### Screening crystals that contain zinc for a target transverse speed of sound

Using MACE-MPA-0 in MACE 0.3.16, candidates from 10 crystals that contain zinc are calculated one after another until one has a transverse speed of sound of 1.4 km/s, within 0.1 km/s. Candidates and their volume per atom, known from earlier calculations:

```
candidate,structure,volume per atom (Å³)
Mg2ZnHgO4,Amm2,14.3
Sc2Zn2AlGaO8,Pm,11.4
Ba2ZnHgO4,P2,19.3
ZnPbTe2,R-3m,29.2
Hf2ZnHgO6,R-3,12.7
Ta2ZnO6,P4_2/mnm,11.9
Mn6ZnHgCN,P4/mmm,12.1
Li2ZnSiSe2S2,C2,21.2
Mg2ZnGeO4,P4/mmm,11.0
Zn6TeS5,P3m1,21.6
```

Earlier results for crystals that contain zinc show that those with a larger volume per atom mostly have a lower transverse speed of sound. This guides the choice here. Mn6ZnHgCN is run first and yields 3.0 km/s. Above the target. A larger volume per atom is tried with Li2ZnSiSe2S2 (21.2 Å³), which gives 2.4 km/s. That is too high, so a crystal with a larger volume per atom is next: ZnPbTe2, at 29.2 Å³. It gives 1.2 km/s. Too low. Next comes Zn6TeS5, with a smaller volume per atom of 21.6 Å³, giving 2.4 km/s. After four runs, the search stops without a result. The results so far and the rule behind the search put the volume per atom of the wanted crystal between 21.6 Å³ and 29.2 Å³. No untried candidate lies in that range. The closest result was ZnPbTe2, with 1.2 km/s.